Which of 10 films with (010) faces has a surface energy of 1.7 J/m², within 0.1 J/m²? To find out, we calculate the surface energy with r2SCAN+D4 in the unnamed plane-wave code, one candidate at a time. The table below lists the mean nearest-neighbour distance for each candidate, taken from earlier calculations.

```
candidate,crystal structure,film,mean nearest-neighbour distance (Å)
SrZnO2(010),Pnma,8.3 Å,2.02
Li3Al2GaO6(010),C2/m,4.3 Å,1.85
CsCN(010),Amm2,11.5 Å,1.87
ZnBe3TeSe2S(010),Cm,7.6 Å,2.16
Ga4CdBi4S(010),R3m,8.9 Å,2.62
Ga3AlN4(010),C2/m,6.0 Å,1.93
AlGaIn2P4(010),Cm,10.1 Å,2.39
AlGaAsP(010),Cm,5.9 Å,2.36
ZnCd3O4(010),C2/m,4.9 Å,2.03
Mg2Zn3Te5(010),R3m,6.6 Å,2.63
```

Among films with (010) faces, earlier results show that the surface energy is mostly lower when the mean nearest-neighbour distance is larger. This guided which candidate we tried.

We start with AlGaIn2P4(010). Its surface energy is 0.9 J/m². That is too low. The next candidate should have a smaller mean nearest-neighbour distance, so we choose ZnBe3TeSe2S(010), with 2.16 Å, and obtain 0.7 J/m². The result for ZnBe3TeSe2S(010) moved away from the target, against the rule of thumb. So the mean nearest-neighbour distance is not all that counts, and we continue the search. We need to bring the value up, so the next crystal should have a smaller mean nearest-neighbour distance. We pick Li3Al2GaO6(010) (1.85 Å) and get 2.5 J/m². If the result changes linearly with the mean nearest-neighbour distance through the last two points, the target lies at about 1.99 Å. We therefore take SrZnO2(010), whose mean nearest-neighbour distance of 2.02 Å is the closest left, and get 1.6 J/m². This crystal fulfils the target of 1.7 J/m². It is the one we were looking for, found after four runs.